We seek, among 10 crystals of space group Imm2 that contain phosphorus, a crystal whose Debye temperature is 362.4 K to within 10.0 K. Each candidate is calculated in turn using PET-OMAD-S in UPET.

The mean atomic mass is already known for each candidate:

\begin{tabular}{lr}
\hline
candidate & mean atomic mass (u) \\
\hline
Nb2AsP & 72.9 \\
Ga2InP3 & 57.9 \\
Al2GaP2N & 33.3 \\
AlGaInP3 & 50.7 \\
Ga2In3As4P & 81.5 \\
Ga3SbAsP & 72.8 \\
In3SbAsP & 95.4 \\
Ga3Sb2P & 80.6 \\
B3SbAsP & 43.3 \\
Al3AsPN & 33.5 \\
\hline
\end{tabular}

The choice is guided by a trend seen in earlier results for crystals of space group Imm2 that contain phosphorus: a higher mean atomic mass mostly comes with a lower Debye temperature. The first candidate is Ga2InP3. Its Debye temperature comes out as 345.1 K. The result is below target, so a lower mean atomic mass is called for. B3SbAsP has 43.3 u and comes out at 589.8 K. A straight line through the last two results puts the target at a mean atomic mass of about 56.9 u. Of the remaining candidates, AlGaInP3 comes nearest (50.7 u). It gives 364.8 K. The search therefore ends with this crystal.